The question is at which share of Se replaced by S the density of Ge3Sb2Te3Se3 (Cm) reaches 5.01 g/cm³, within 0.03 g/cm³. We answer it with r2SCAN calculations in VASP 6.6.1. For this question, the choice is limited to 0, 33.3, 66.7 and 100 %, since those are the only settings at which runs are possible.

At 66.7 %, the result is 5.20 g/cm³. Since the value is too high and one run says nothing about direction, we add a run at 100 %, which yields 4.99 g/cm³. That meets the target within the tolerance, which ends the search after two runs. Exactly 5.01 g/cm³ corresponds, by interpolation between the runs, to about 96.8 %.